Calculations with LDA in SIESTA, done one candidate at a time, were used to find which of 13 crystals that contain strontium has a formation energy of -3.321 eV/atom, within 0.080 eV/atom. For reference, here is the mean nearest-neighbour distance of every candidate, taken from earlier calculations:

| candidate | structure | mean nearest-neighbour distance (Å) |
|---|---|---|
| BaSrW2O8 | I-4 | 1.9238 |
| SrLi2Nb2O7 | I4/mmm | 2.0156 |
| Sr3Ti2PbO9 | P4/mmm | 2.1069 |
| BaSr3F8 | Pm-3m | 2.4850 |
| Sr3P2O8 | R-3m | 1.7534 |
| Sr4As2O | I4/mmm | 2.6844 |
| SrMg2Bi2 | P-3m1 | 2.9993 |
| Sr2TiSnO6 | I4/m | 2.0724 |
| Ba3SrBr2N2 | Pm | 2.8251 |
| BaSrPb2O6 | Imm2 | 2.2476 |
| SrZrO3 | P4mm | 2.1579 |
| BaSr3Br2N2 | Pm | 2.7398 |
| Ba3SrCl8 | Pm-3m | 3.0115 |

The choice is guided by earlier results for crystals that contain strontium, where a larger mean nearest-neighbour distance mostly came with a higher formation energy.

Starting with BaSr3Br2N2, the formation energy comes out as -1.827 eV/atom. Above target, so the next candidate has a smaller mean nearest-neighbour distance: Sr3Ti2PbO9 at 2.1069 Å. It gives -3.150 eV/atom. Linear estimate from the last two points: mean nearest-neighbour distance about 2.0251 Å. Nearest candidate left: SrLi2Nb2O7 at 2.0156 Å. Result: -3.121 eV/atom. SrLi2Nb2O7 goes the wrong way relative to the trend. Mean nearest-neighbour distance alone does not decide the outcome. Since the value is too high, a smaller mean nearest-neighbour distance is needed. BaSrW2O8, with 1.9238 Å, gives -3.055 eV/atom. The result for BaSrW2O8 moved away from the target, against the rule of thumb, so mean nearest-neighbour distance is not the only factor. Since the value is too high, a smaller mean nearest-neighbour distance is needed. Sr3P2O8, with 1.7534 Å, gives -3.338 eV/atom. That is close enough to -3.321 eV/atom to be within the tolerance, so this crystal is the one sought.